**Tuning the minimum direct gap of Mg2ZnO3 (I4/mmm) by biaxial strain in the (100) plane**

Here we look for the biaxial strain in the (100) plane at which the minimum direct gap of Mg2ZnO3 (I4/mmm) equals 3.23 eV, within 0.01 eV, based on PBEsol calculations in FLEUR MaX-R8.1. Runs are available only at the following settings: -1, -0.5, 0, +0.5 and +1 %.

A first run at 0 % yields 3.33 eV. Too high so far. To find out which way to move, a second run is done at +0.5 %, with a result of 3.24 eV. The result lies within the tolerance, and the search is finished.